Among 13 films with (11-20) faces, a crystal with an ionisation energy within 0.10 eV of 4.67 eV is sought. Each candidate is calculated in turn with HSE06, using VASP 6.6.1. The structures used here had been relaxed with r2SCAN in a previous step. The following table gives each candidate with its band gap, taken from earlier calculations.

```
candidate,crystal structure,film,band gap (eV)
KBrO3(11-20),R3m,11.8 Å,5.61
InCdSbS(11-20),R3m,6.6 Å,1.76
SrBi2O6(11-20),P-31m,5.6 Å,2.42
ZnHg4Te5(11-20),R3m,9.1 Å,1.45
CdS(11-20),wurtzite,10.3 Å,2.76
Al3Ga2As5(11-20),R3m,8.0 Å,1.77
Al3SbAs2(11-20),P3m1,10.3 Å,1.24
In3P2N(11-20),P3m1,7.9 Å,1.46
TiSiC2(11-20),P3m1,6.5 Å,1.61
CdHgTeS(11-20),P3m1,8.7 Å,1.88
ScGaN2(11-20),P3m1,6.7 Å,2.99
Si(11-20),R-3,"16.4 Å, H-capped",0.81
GaInAs2(11-20),P3m1,6.2 Å,1.50
```

Since earlier results for films with (11-20) faces mostly pair a larger band gap with a higher ionisation energy, the candidates are chosen accordingly.

We start with GaInAs2(11-20), which gives 5.64 eV. The result exceeds the target. The next candidate therefore has a smaller band gap: Si(11-20) (0.81 eV), which gives 4.66 eV. This crystal satisfies the tolerance and is the one looked for, and the search concludes after two runs.